### Finding the pressure that gives Li2AuSn (F-43m) a chosen lattice parameter a

We want the pressure that brings the lattice parameter a of Li2AuSn (F-43m) to 6.319 Å. A deviation of up to 0.020 Å is accepted. The runs use PET-OMAD-S, in UPET. We can only run the calculations at 0, 4, 8 and 16 GPa.

To begin, we take 8 GPa. This yields 6.222 Å.

So far the value is too low. Since pressure usually shortens the lattice parameters, the search moves to 0 GPa. The result is 6.432 Å.

On a straight line through the last two results, the target lies at about 4.3 GPa. At 4 GPa, the nearest available setting, we get 6.314 Å.

The result falls within the tolerance. No further runs are needed.

The table below lists every run described above, in the order in which they were made.

```
pressure (GPa),a (Å)
8,6.222
0,6.432
4,6.314
```